Among 10 crystals that contain palladium, we look for one with a density of states near the Fermi level of 0.23 states/eV per atom, within 0.03 states/eV per atom. Each candidate is calculated in turn, using optB88-vdW in CP2K 2026.2. The crystal structures had been relaxed beforehand with a different method, PBEsol.

For each candidate the mean atomic mass is known in advance, as shown in the following table.

\begin{tabular}{lrr}
\hline
candidate & structure & mean atomic mass (u) \\
\hline
TiPdSi2 & Pmc2\_1 & 52.6 \\
TiPd2Ir & Heusler & 113.2 \\
TiHgPd2 & Heusler & 115.3 \\
TiAgPd2 & Heusler & 92.1 \\
NiPd2IrGe2 & P-4m2 & 101.5 \\
Pd2Pt & P-3m1 & 136.0 \\
Ni2Pd3PtSi3 & Amm2 & 79.6 \\
LiAl2Pd & Heusler & 41.8 \\
TiZnPd2 & Heusler & 81.5 \\
PdGe & Pnma & 89.5 \\
\hline
\end{tabular}

In earlier results for crystals that contain palladium, candidates with a higher mean atomic mass have mostly had a higher density of states near the Fermi level, which points the search in a useful direction. Our first choice is TiPdSi2. Its density of states near the Fermi level is 0.41 states/eV per atom. The result lies above the target. We therefore move to LiAl2Pd, with a lower mean atomic mass of 41.8 u, and obtain 0.22 states/eV per atom. This is the crystal we were looking for, and the search ends here.